Problem: at which biaxial strain in the (001) plane does the volume per atom of HfTa2Nb2N5 (I4mm) reach 10.81 Å³, within 0.02 Å³? We answer this with PBEsol calculations in VASP. Calculations are available only at the following settings: -0.75, 0, +0.75 and +1.5 %.

To start, we try -0.75 %, which gives 10.58 Å³. Physics tells us that stretching a crystal usually gives it more volume. With the current value too low, the search moves to 0 %, which gives 10.70 Å³.

Fitting a straight line to the last two results puts the target at roughly +0.69 %. Running at +0.75 %, the nearest setting, gives 10.82 Å³. Since this result is within the tolerance of the target, no further run is needed.

Gathered in one place, the runs of this exercise are listed below in the sequence in which they were made.

| strain (%) | volume per atom (Å³) |
|---|---|
| -0.75 | 10.58 |
| 0 | 10.70 |
| 0.75 | 10.82 |